Problem: at which share of Nb replaced by V does the mean nearest-neighbour distance of YNb6Sn6 (P6/mmm) reach 2.795 Å, within 0.006 Å? We answer this with PET-OMAD-S calculations in UPET. Calculations are available only at the following settings: 0, 16.7, 66.7, 83.3 and 100 %.

To start, we try 16.7 %, which gives 2.869 Å. This is too high. With one point we cannot tell which way to go, so a second run is made at 83.3 %. It gives 2.782 Å.

The linear estimate from the last two runs is about 73 %. Taking the nearest setting, 66.7 %, we find 2.814 Å. Both neighbours, 66.7 % and 83.3 %, miss the target of 2.795 Å, although it lies between their results. The nearer is 83.3 %, with 2.782 Å. By linear interpolation, the target would be met at about 77 %.